Setting the strain normal to the plane of Mg2C3 (Pnnm) by biaxial strain in the (001) plane

For Mg2C3 (Pnnm), the biaxial strain in the (001) plane is varied until the strain normal to the plane lies within 0.2 % of −1.4 %. The strain normal to the plane at each setting is calculated with rSCAN in VASP 6.6.1. Runs are available only at -2, -1, +1 and +2 %.

The search starts at +1 %, where the value is −0.8 %.

The result so far is too high. Since a crystal that is stretched in a plane usually gets thinner across it, the next run uses +2 %, which gives −1.4 %.

The result matches the target of −1.4 % within the tolerance, so the search stops after two runs.